A target band gap among crystals of space group P-4m2

I look for a band gap of 1.960 eV, within 0.100 eV, among 11 crystals of space group P-4m2. The calculations are done with RPBE in Quantum ESPRESSO, one crystal at a time. Earlier calculations give me the volume per atom for each candidate, as follows.

| candidate | volume per atom (Å³) |
|---|---|
| NbAlO4 | 10.259 |
| AlBN2 | 8.232 |
| GaInN2 | 14.064 |
| LuTaO4 | 11.462 |
| In2PN | 21.277 |
| MgZnO2 | 12.613 |
| LuNbO4 | 11.530 |
| YTaO4 | 11.919 |
| Al2SbAs | 27.250 |
| GaAlN2 | 11.350 |
| ScAlN2 | 12.708 |

Among crystals of space group P-4m2, a larger volume per atom has mostly gone with a smaller band gap in earlier results, so I let that steer the search. The first candidate is In2PN. It gives 0.000 eV. Since the value lies below the target, I choose a crystal with a smaller volume per atom. This is GaAlN2 (11.350 Å³), which gives 2.652 eV. A linear estimate from the last two runs gives a volume per atom of about 13.940 Å³. The closest candidate still available is GaInN2, at 14.064 Å³, and it comes out at 0.205 eV. From a linear estimate based on the last two results, the target should lie near a volume per atom of 12.118 Å³. The closest remaining candidate is YTaO4 (11.919 Å³). It gives 2.513 eV. Drawing a straight line through the two latest points, I expect the target at a volume per atom of about 12.433 Å³. I take MgZnO2, at 12.613 Å³, the nearest one left, and obtain 1.985 eV. That is within the tolerance, so this is the crystal I was looking for.